### Adjusting thickness of a film with (11-20) faces to set the band gap of Mg3TeSeS (P3m1)

The question was at which thickness of a film with (11-20) faces the band gap of Mg3TeSeS (P3m1) reached 3.80 eV, within 0.04 eV. It was answered with HSE06@PBE calculations in GPAW 26.7.0. Before these calculations, all structures had been relaxed with PBEsol. Runs were available for 4.2, 6.4, 8.5 and 10.6 Å, and only for these.

The run at 6.4 Å came first and yielded 3.15 eV. The first value fell short of the target, and a second run at 4.2 Å was needed to find the direction. It gave 3.77 eV. This was within the tolerance, and the search ended after two runs.